### Locating a desired density among crystals that contain potassium

Using PET-MAD-S 1.6 in UPET, the density was computed candidate by candidate to find, among 12 crystals that contain potassium, one at 2.73 g/cm³ within 0.10 g/cm³. For all candidates, the mean atomic mass was available beforehand and is listed below.

| candidate | structure | mean atomic mass (u) |
|---|---|---|
| K2ZnCdSb2 | P-6m2 | 83.3 |
| KTi2BiO6 | Fm-3m | 44.0 |
| K3AuSi3Ge | Pmn2_1 | 58.9 |
| KNaGa3 | I4/mmm | 54.3 |
| K3P | P6_3/mmc | 37.1 |
| KInP2S7 | C2 | 40.0 |
| KScF4 | I-4m2 | 26.7 |
| RbK5S6 | Amm2 | 39.4 |
| KNbO3 | R3m | 36.0 |
| KNa2ScF6 | Fm-3m | 24.4 |
| KAl2Ga | F-43m | 40.7 |
| K2CdSe2O6 | R-3m | 40.4 |

Candidates were chosen according to earlier findings for crystals that contain potassium, in which a higher mean atomic mass mostly accompanied a higher density.

1. We began with KNa2ScF6, which gave 2.33 g/cm³.
2. As the result was too low, KScF4 followed, with a higher mean atomic mass of 26.7 u. It gave 2.74 g/cm³.

This crystal was therefore identified as the one sought, and the search ended after two runs.